**Isotropic strain required for a target band gap in ZrS2 (CdI2 type)**

The question was at which isotropic strain the band gap of ZrS2 (CdI2 type) reached 0.43 eV, within 0.03 eV. It was answered with PBE+D3(BJ) calculations in the unnamed code. Runs were available for -3, -2.5, -2, -1.5, -1, 0, +0.5, +1, +1.5, +2.5 and +3 %, and only for these.

The search began at +3 %, which gave 1.01 eV. The value from the first run was too high. That run had used an extreme setting, so all remaining settings lay on one side of it, and +2.5 % came next, giving 0.96 eV. A linear estimate from the last two runs put the target at about −2.80 %. The run was made at −3 %, the closest setting available, and gave 0.19 eV. The straight line through the last two points crossed the target at about −1.29 %. At −1.5 %, the nearest setting, the result was 0.44 eV. The result lay within the tolerance of the target, so no further runs were made.